The following question is considered: at which share of In replaced by Al is a formation energy of -0.4365 eV/atom obtained for In4AsP3 (I2_12_12_1), within 0.0200 eV/atom? It is answered by calculations with PBE in VASP. The settings open to calculation are restricted to 0, 12.5, 62.5, 87.5 and 100 %.

The first run, at 12.5 %, gives -0.2742 eV/atom. This value is too high. Since a single run does not show in which direction to proceed, a second run is made at 87.5 %. It gives -0.5390 eV/atom. From a straight line through the two most recent results, the target is expected at about 58 %. At 62.5 %, the closest setting available, -0.4415 eV/atom is obtained. This value lies within the tolerance of the target, so the search is concluded after three runs.

The complete set of runs discussed above is given in the table that follows, arranged in the order of execution.

```
share replaced (%)  formation energy (eV/atom)
12.5                                   -0.2742
87.5                                   -0.5390
62.5                                   -0.4415
```